Task: find which of 14 films with (100) faces that contain oxygen has an electron affinity of 4.24 eV within 0.20 eV, calculating the electron affinity with PBE in Quantum ESPRESSO for one candidate at a time. Known band gaps of the candidates, from earlier calculations:

| candidate | crystal structure | film | band gap (eV) |
|---|---|---|---|
| Sr2ZrHfO6(100) | I4/m | 8.7 Å | 3.603 |
| LaLuO3(100) | Pnma | 6.0 Å | 2.999 |
| HgWTeO6(100) | P-42_1m | 5.3 Å | 2.984 |
| LiGeBO4(100) | I-4 | 6.8 Å | 3.364 |
| TeO3(100) | Pnma | 13.2 Å | 0.395 |
| LiMnAsO4(100) | I-4 | 10.0 Å | 1.647 |
| Ti2O3(100) | Pnma | 3.9 Å | 0.499 |
| TaNbO5(100) | Pmn2_1 | 3.9 Å | 2.796 |
| TiO2(100) | C2/m | 5.9 Å | 3.338 |
| ZrO2(100) | P4_2/mnm | 12.3 Å | 3.688 |
| SnO2(100) | P4_2/nmc | 10.8 Å | 0.358 |
| InBiO3(100) | Pnma | 6.1 Å | 1.913 |
| SiO2(100) | P4_12_12 | 5.1 Å | 5.673 |
| MgO(100) | P4_2/mnm | 11.1 Å | 2.990 |

Among films with (100) faces that contain oxygen, a larger band gap has mostly gone with a smaller electron affinity in earlier results, and the choice follows this.

1. Start with LaLuO3(100): 2.19 eV.
2. Below the target, so a smaller band gap is needed: LiMnAsO4(100), at 1.647 eV, gives 4.44 eV.

This crystal is therefore the answer, found after two runs.